Finding a crystal with a target maximum zone-centre phonon frequency without LO shift among crystals of space group R3m

Out of 10 crystals of space group R3m, which one has a maximum zone-centre phonon frequency without LO shift of 820.9 cm⁻¹, to within 30.0 cm⁻¹? I calculated the candidates one by one with PBEsol in GPAW 26.7.0. Each candidate's mean atomic mass is known beforehand and shown below.

```
candidate,mean atomic mass (u)
TaVC2,64
CuAuI2,129
MnCdTeSe,93
KNO3,20
SnPb3Te4,156
ZnPbTeSe,120
GeSiC2,31
MgSnSeC,58
VInC2,47
AlInO3,38
```

In crystals of space group R3m, the mean atomic mass and maximum zone-centre phonon frequency without LO shift have tended to move in opposite directions in earlier results: a higher mean atomic mass mostly means a lower maximum zone-centre phonon frequency without LO shift. That guides the search.

1. The first candidate, AlInO3, gives 648.0 cm⁻¹.
2. Too low, so the next choice is KNO3, whose mean atomic mass is lower at 20 u. The result is 1370.0 cm⁻¹.
3. Drawing a straight line through the last two points, the target corresponds to a mean atomic mass near 34 u. The nearest remaining crystal is GeSiC2 (31 u), which gives 808.6 cm⁻¹.

This crystal matches the target within tolerance, which ends the search.